At what pressure does Ni3P2O8 (P2_1/c) arrive at a lattice parameter a of 5.7716 Å, give or take 0.0100 Å? The search below answers this with SevenNet-l3i5 calculations in SevenNet. Runs are available at 0, 3, 6 and 9 GPa and at no other settings.

A first calculation at 9 GPa yields 5.6819 Å. It is known that pressure usually shortens the lattice parameters. Since the value found so far is too low, the search shifts accordingly to 3 GPa, where the result is 5.8149 Å. A straight line through the last two runs reaches the target at about 5.0 GPa. The nearest available setting is 6 GPa, which gives 5.7421 Å. In the end no setting hits the mark. The neighbouring settings 3 GPa and 6 GPa give results that bracket the target of 5.7716 Å, yet neither falls within the tolerance. The closer of the two is 6 GPa, at 5.7421 Å, and a straight line between the two results would reach the target at roughly 4.8 GPa.